The aim is to find the share of Se replaced by S at which the lattice parameter b of HfSnSe4 (single layer) reaches 6.619 Å, within 0.010 Å. Calculations with PET-OMat-S in UPET are used to answer this. Runs can be performed at 0, 37.5, 50, 75 and 100 %, and at no settings in between.

We start at 75 %, where the calculation yields 6.483 Å. As the result is too low and the direction of change is not yet known, we try 50 % next and obtain 6.575 Å. According to a straight line through the previous two runs, the target lies at about 38 %. At 37.5 %, the setting closest to this, the calculation gives 6.625 Å. This meets the target of 6.619 Å within the tolerance, so the search stops after three runs.